Using GPAW 26.7.0 with RPBE, the volume per atom is calculated for one of 15 crystals that contain gallium after another, until one comes within 0.60 Å³ of 25.92 Å³.

Below is the mean atomic mass of each candidate, known beforehand.

| candidate | structure | mean atomic mass (u) |
|---|---|---|
| GaP | Pa-3 | 50.35 |
| GaAs | zinc blende | 72.32 |
| Ga2InSbP2 | P3m1 | 73.00 |
| GaCo | CsCl type | 64.33 |
| Y2GaN3 | P3m1 | 48.26 |
| Ga2AsP | P-4m2 | 61.34 |
| GaN | wurtzite | 41.87 |
| GaInAsP | R3m | 72.61 |
| AlGaIn2O6 | P-6m2 | 42.23 |
| AlGa2BP4 | Pm | 37.64 |
| GaNi | CsCl type | 64.21 |
| GaP | R-3m | 50.35 |
| Ga3AsP2 | Imm2 | 57.67 |
| AlGa2N3 | I-4m2 | 34.74 |
| AlGaCu2O4 | P-3m1 | 35.97 |

Among crystals that contain gallium, a higher mean atomic mass has mostly gone with a larger volume per atom in earlier results. That is a useful guide for picking the next candidate. First up is AlGaIn2O6, with a result of 11.98 Å³. That is below the target. Next comes Ga2InSbP2, with a higher mean atomic mass of 73.00 u, and it gives 26.51 Å³. So this is the crystal in question, and the search stops after two runs.